Locating a target band gap for MoSeS (P-6m2) by varying the strain along [1-100] under uniaxial stress

The question is at which strain along [1-100] under uniaxial stress the band gap of MoSeS (P-6m2) reaches 0.771 eV, to within 0.002 eV. Calculations with VASP at the PBE+D3(BJ) level are used to answer it. Calculations are, however, available only at -2.4, -1.6, -0.8 and 0 %, so the answer must be drawn from these settings alone.

At 0 %, the calculation yields 0.676 eV. At the extreme setting tried first, the value came out too low. This leaves only the settings on one side of it, and of these -1.6 % is the next to be tried, yielding 0.766 eV. Since the previous step fell short, the setting is advanced to -2.4 %, where the result is 0.775 eV. No setting meets the requirement. The target of 0.771 eV lies between the results for -2.4 % and -1.6 %, which are neighbouring settings, but neither result is within the tolerance. The closer of the two is -2.4 %, with 0.775 eV. Linear interpolation between them reaches the target at about -2.04 %.